## Elastic constant C13 among crystals of space group P-31m

Which of 13 crystals of space group P-31m has an elastic constant C13 of 172.0 GPa, within a tolerance of 8.0 GPa? To answer this, the elastic constant C13 is computed for each candidate in turn with SevenNet-0 in SevenNet. For each candidate the formation energy is known from prior calculations, as set out below.

```
candidate  formation energy (eV/atom)
Ta6CN2                          -0.81
Nb6CN2                          -0.71
Cu5Pb2O6                        -0.63
V6CN2                           -0.85
Na5Pb2O6                        -1.18
Ag2SnF6                         -1.84
PbSb2O6                         -1.47
Li2SnF6                         -2.72
Hg2SnF6                         -1.65
PbAs2O6                         -1.31
Au5Pb2O6                        -0.34
Nb6AsC5                         -0.33
Nb6PC5                          -0.43
```

In crystals of space group P-31m, a higher formation energy has usually been associated with a higher elastic constant C13. This observation, limited to crystals of space group P-31m, guides the order in which candidates are examined. The first calculation concerns PbSb2O6 and yields an elastic constant C13 of 50.4 GPa. This result is too low, so a crystal with a higher formation energy is taken next: Nb6PC5, whose formation energy is -0.43 eV/atom. It gives 170.8 GPa. This crystal thus satisfies the condition of the search, which ends here.